Here we search for the biaxial strain in the (001) plane that gives BiSb3Te2Se4 (Pm) a mean nearest-neighbour distance of 2.824 Å, to within 0.002 Å. The calculations are done with PBE+D3(BJ), using GPAW. To answer this, we work with a short list of settings: -3, -1.5, 0, +1.5 and +3 %. No other settings can be used for the runs.

Our first calculation is at +1.5 %, and the result is 2.861 Å. At this point the result is too high. Here a basic fact helps us: stretching a crystal usually moves its atoms apart. Following it, we choose -1.5 % for the next run and obtain 2.838 Å.

The last two runs define a straight line, and that line reaches the target near -3.3 %. The closest setting on offer is -3 %. It gives 2.823 Å. That result lies within the tolerance, and we can stop here. The search took three runs.